A wanted band gap for Si3Sn3N8 (Pm): finding the right biaxial strain in the (010) plane

A value of the biaxial strain in the (010) plane is looked for at which the band gap of Si3Sn3N8 (Pm) lies within 0.03 eV of 3.01 eV. The calculations are done in GPAW with HSE06@PBE. The crystal structures used here had been relaxed beforehand with a different method, r2SCAN. The choice of settings is limited, since a run can be set up only at -1.2, 0, +1.2 and +2.4 %.

At 0 %, the first run gives 2.83 eV. The result is too low, but with only one run it is not known which way the setting should be changed. A second run is therefore made at +2.4 %, and 2.40 eV is obtained.

A linear estimate from the last two runs puts the target at about -1.0 %. Since the nearest setting that can be used is -1.2 %, the next run is made there. It gives 2.99 eV. The target is therefore met within the tolerance, and the search ends here after three runs.